**Finding the share of W replaced by Cr at which WMo2 (CdI2 type) reaches a set lattice parameter c**

The task is to find the share of W replaced by Cr at which WMo2 (CdI2 type) has a lattice parameter c of 2.706 Å, to within 0.001 Å. I use PET-OMAD-S in UPET for the runs. Calculations can be run at 0, 11.11, 16.67 and 25 %, but not at values in between or beyond these.

At 11.11 %, the first calculation yields 2.711 Å.

This is too high. To learn which way to move, I run a second point at 25 %, which gives 2.701 Å.

A linear estimate from the last two runs puts the target near 18.1 %, so I run at 16.67 %, the closest setting available. It gives 2.705 Å.

The value is within the tolerance, which completes the search in three runs.